### Finding the biaxial strain in the (100) plane that sets the minimum direct gap of Ta2O5 (Cmmm)

The minimum direct gap of Ta2O5 (Cmmm) should come to 2.83 eV, give or take 0.01 eV. We vary the biaxial strain in the (100) plane and compute the minimum direct gap with PBE in Quantum ESPRESSO 7.5. We can only run the calculations at -0.5, 0, +0.5 and +1 %.

A first calculation at 0 % returns 2.88 eV. Above target. With only one run the direction is unclear, so we test -0.5 %, which gives 2.91 eV. A straight line through the last two runs reaches the target near +0.83 %. The closest available setting is +1 %, which gives 2.83 eV. This is within the tolerance, so the search ends.